The task is to find, among 11 crystals of space group R3m, one with an effective electron mass of 0.703 mₑ ± 0.020 mₑ. Candidates are calculated one by one with GLLB-SC in GPAW. All calculations start from structures relaxed with PBEsol. For each candidate, the band gap is already known from earlier calculations. The values follow.

| candidate | band gap (eV) |
|---|---|
| MgZnTeSe | 2.868 |
| ZnSiCS | 2.001 |
| ZrSi3GeSnN8 | 2.183 |
| MgCdTe2 | 2.406 |
| MgCdSeS | 3.226 |
| Zn3CdSe3S | 2.234 |
| ZnPbSeS | 1.856 |
| Ge2SiN4 | 3.732 |
| ZnCdTe2 | 1.429 |
| AgCNO | 3.736 |
| Ba2HF3 | 8.349 |

Earlier results for crystals of space group R3m show that a larger band gap mostly goes with a larger effective electron mass. This guides the choice among the candidates.

The first calculation, for Ba2HF3, gives 1.415 mₑ.

That is too high. The next candidate has a smaller band gap. It is Ge2SiN4, at 3.732 eV, and it gives 0.377 mₑ.

This is below the target. A candidate with a larger band gap is needed, and AgCNO (3.736 eV) is chosen. It gives 0.698 mₑ.

This is the crystal sought. The search took three runs.